### Tuning the in-plane stress of AlGaIn6S8 (Amm2) by biaxial strain in the (010) plane

For AlGaIn6S8 (Amm2), we look for the biaxial strain in the (010) plane that gives an in-plane stress of −1.334 GPa within 0.100 GPa. The in-plane stress is calculated with PBE, using VASP. For this question, the set of allowed settings is fixed: -2.4, -1.2, +1.2 and +2.4 %.

Starting at +1.2 %, the calculation gives 0.575 GPa.

At this point the result is too high. It is known that more stretching needs more tensile stress. Applying this, the next setting is −2.4 %, and the run gives −1.272 GPa.

This result is within the tolerance, and the search ends after two runs.